### Searching films that contain hafnium for a target electron affinity

The target is an electron affinity of 2.482 eV, with a tolerance of 0.080 eV. There are 9 films that contain hafnium to choose from. Each electron affinity comes from a PBE calculation in VASP. The crystal structures were relaxed with PBEsol before these calculations. For reference, the table gives the band gap of all candidates. The numbers are from earlier calculations.

```
candidate,crystal structure,film,band gap (eV)
Cs2HfCl6(111),Fm-3m,5.9 Å,4.359
Hf3V2O10(001),–,"8 Å, V at the surface",0.833
ZrHfSe2O2(010),–,"7 Å, Se at the surface",0.217
HfO2(010),P2_1/c,5.2 Å,1.885
Hf2N2O(100),C2/m,17.8 Å,1.967
HfSO(001),P2_13,8.4 Å,2.184
ZrHfSe4(100),I-4m2,5.3 Å,0.829
ZrHfO4(010),Pc,5.2 Å,3.954
BaHfTe3(100),Pnma,16.1 Å,0.738
```

For films that contain hafnium, earlier data link band gap and electron affinity in opposite directions. A larger band gap mostly comes with a smaller electron affinity. The search follows this link.

Candidate one is ZrHfSe4(100). Its calculated electron affinity is 4.964 eV. This is too high. So a crystal with a larger band gap is next: Cs2HfCl6(111), with 4.359 eV. It gives 2.482 eV. This crystal reaches 2.482 eV within the tolerance. The search stops here.